### Finding the pressure at which HgSiN2 (P3m1) reaches a given volume per atom

At what pressure does the volume per atom of HgSiN2 (P3m1) reach 11.769 Å³, to within 0.030 Å³? We answer this with calculations using PET-MAD-S 1.6 in UPET. Only the settings 0, 2.5, 5, 7.5 and 10 GPa are open to calculation, so the search proceeds over this list alone.

Our first run is made at 0 GPa, and it gives 12.274 Å³. At this stage the value is too high. It is known that pressure lowers the volume per atom, and so the setting 2.5 GPa should bring the value closer to the target. The run gives 12.085 Å³.

The straight line through the two latest runs meets the target at about 6.7 GPa. Taking the nearest available setting, 7.5 GPa, we find 11.753 Å³. This falls within the tolerance, and with it the search ends after three runs in all.

The runs discussed so far are gathered here, listed in the order in which they were performed.

\begin{tabular}{lr}
\hline
pressure (GPa) & volume per atom (Å³) \\
\hline
0 & 12.274 \\
2.5 & 12.085 \\
7.5 & 11.753 \\
\hline
\end{tabular}